To find a crystal with a Grüneisen parameter of 1.5 (within 0.1) among 10 elemental crystals, I ran PBEsol calculations in Quantum ESPRESSO 7.5, one candidate after another. For each candidate, the bulk modulus is known from earlier work, and I've listed it below.

```
candidate	bulk modulus (GPa)
Sc (hcp)	57.5
Cr (bcc)	282.7
Nb (Fd-3m)	181.7
Os (hcp)	434.6
Pt (fcc)	292.5
Zr (fcc)	95.7
Ti (P6/mmm)	120.9
Ti (fcc)	114.5
Zr (P6/mmm)	102.0
Ru (hcp)	349.2
```

Past results for elemental crystals show the bulk modulus and Grüneisen parameter rising together for the most part, with a higher bulk modulus generally meaning a larger Grüneisen parameter. That shaped the order of the search.

First up was Pt, at 2.6.

That is too high, so the next candidate had a lower bulk modulus: Zr (fcc), at 95.7 GPa. It gave 1.1.

A linear estimate from the last two points suggests a bulk modulus of roughly 148.2 GPa. The closest remaining candidate is Ti (P6/mmm) at 120.9 GPa, which gave 1.3.

The value falls short, which calls for a higher bulk modulus. Nb, with 181.7 GPa, gave 1.5.

This crystal fits the target, so no further candidates needed checking.